### Looking for a target Debye temperature among crystals that contain mercury

This search goes through 12 crystals that contain mercury to find one with a Debye temperature of 205.91 K, within 5.00 K. The Debye temperature is calculated for one candidate at a time, using PET-OMAD-S in UPET.

Here is the mean nearest-neighbour distance of each candidate, taken from earlier calculations.

```
candidate   structure  mean nearest-neighbour distance (Å)
MgCdHgSe3        P3m1                                2.607
MgZn4Hg3S8        R3m                                2.366
Cd4Hg2Se5S       P3m1                                2.613
Hg2TeS           P3m1                                2.612
Ga2HgSe4          I-4                                2.457
Ba2HgH6        I4/mmm                                2.229
Hg4TeSe2S        P3m1                                2.630
Hg3TeSeS         Imm2                                2.640
HgZnTe2        P6_3mc                                2.681
HfHg2Se4          I-4                                2.561
CdHgS2         P6_3mc                                2.530
Mg2CdHg3S6         Cm                                2.484
```

Among crystals that contain mercury, a larger mean nearest-neighbour distance has mostly gone together with a lower Debye temperature in earlier results, which helps guide the choice here.

First up is Cd4Hg2Se5S, with a Debye temperature of 164.59 K. Too low, so the next candidate should have a smaller mean nearest-neighbour distance. We take Ga2HgSe4 (2.457 Å) and get 200.33 K. To bring the value up, we choose a crystal with a smaller mean nearest-neighbour distance, namely MgZn4Hg3S8 (2.366 Å). The result is 245.41 K. We stopped here without a match. Going by the results so far and the rule we searched with, the crystal we want should have a mean nearest-neighbour distance between 2.366 Å and 2.457 Å, but none of the untried candidates falls in that range. The closest we got was Ga2HgSe4, at 200.33 K.